We seek the biaxial strain in the (110) plane for which the calculated mean nearest-neighbour distance of Sr2TiRuO6 (I4/m) equals 2.0820 Å within 0.0020 Å. All runs use SevenNet-0 in SevenNet 0.13.0. Runs can be carried out at -3, -2, -1 and 0 %, and at no other setting.

The first run, at 0 %, gives 2.1061 Å.
So far the value is too high. It is known that stretching a crystal usually moves its atoms apart. The search therefore moves to -2 %, with the result 2.0814 Å.
This agrees with the target of 2.0820 Å to within the tolerance, which ends the search after two runs.